# In search of the right pressure: the change in volume per atom of HfCl3 (P6_3/mcm)

Calculations with PBE+D3(BJ), performed in GPAW, are used to locate the pressure at which HfCl3 (P6_3/mcm) has a change in volume per atom of -8.6 %, within 0.3 %. Calculations are available only at the following settings: 0.5, 1, 1.5 and 2 GPa.

The search begins at 0.5 GPa, where the result is -2.9 %.

Since the first run already used an extreme setting and its result came out too high, there was no choice about the direction of the next step. That step was 1 GPa, with a result of -5.1 %.

A straight line through the last two runs reaches the target at about 1.80 GPa. The nearest available setting is 2 GPa, which gives -8.5 %.

This meets the target within the tolerance, and three runs were needed in all.